Using UPET and PET-OMat-S, we look for the biaxial strain in the (110) plane at which the calculated strain normal to the plane of Sr2TiO4 (I4/mmm) equals 0.9 %, allowing a deviation of 0.1 %. The calculations in this exercise can only be run at the following settings: -2, -1, +1 and +2 %.

A first run at -2 % gives a value of 1.4 %.

Our current result is too high, and we know that a crystal that is stretched in a plane usually gets thinner across it. This tells us which side of the range to search, and the next run, with -1 %, gives 0.7 %. Although the target of 0.9 % lies between the results for -2 % and -1 %, which are neighbours among the available settings, neither result is close enough to count. The best we can report is -1 %, giving 0.7 %. Interpolating linearly between the two results suggests that the target would be reached at about -1.3 %.